Aim of these runs: find the share of Ga replaced by In at which the mean nearest-neighbour distance of AlGa2P3 (Imm2) comes to 2.39 Å within 0.01 Å. Method: r2SCAN, program: the unnamed code. The settings available to me are 0, 25, 50, 75 and 100 %, and no others.

At 0 % the first run gives 2.36 Å. Result of the first run too low, and that run used the extreme setting at its end of the range. So I can only move one way. 25 % gives 2.37 Å. A straight line through the last two runs reaches the target at about 75 %. The nearest available setting is 75 %, which gives 2.41 Å. From a straight line through the last two runs the target should lie at about 50 %. At 50 %, the closest I can use, I get 2.39 Å. The result matches the target of 2.39 Å closely enough, so I end the search.